# Finding the share of Al replaced by Sc that gives AlN (zinc blende) the wanted shear modulus

We searched for the share of Al replaced by Sc that brings the shear modulus of AlN (zinc blende) to 89.4 GPa within 4.0 GPa, calculating each setting with r2SCAN in the unnamed plane-wave code. The available runs are restricted to 0, 25, 50, 75 and 100 %, and intermediate settings were not computed.

A first calculation at 50 % yields 64.9 GPa. The value is below the target, but a single run gives no direction, so we tried 0 % next and obtained 132.2 GPa. By a linear estimate from the last two results the target lies near 32 %, so the next run was at 25 %, the closest available, giving 88.8 GPa. The target, 89.4 GPa, is thus reached within the tolerance after three runs, and the search ends.